## Adjusting the pressure to reach a wanted lattice parameter c in La2VRuO6 (P4/mmm)

The task is to find the pressure that brings the lattice parameter c of La2VRuO6 (P4/mmm) to 7.6410 Å, within 0.0030 Å. Each run is a calculation with PBE in VASP. Only the settings 0, 2.5, 5 and 7.5 GPa are available for the calculations.

We begin at 0 GPa. The result is 7.6823 Å.

We have a value that is too high. It is known that pressure usually shortens the lattice parameters. That points the search toward 5 GPa. With 5 GPa we obtain 7.6420 Å. This lies within the tolerance, so we are done.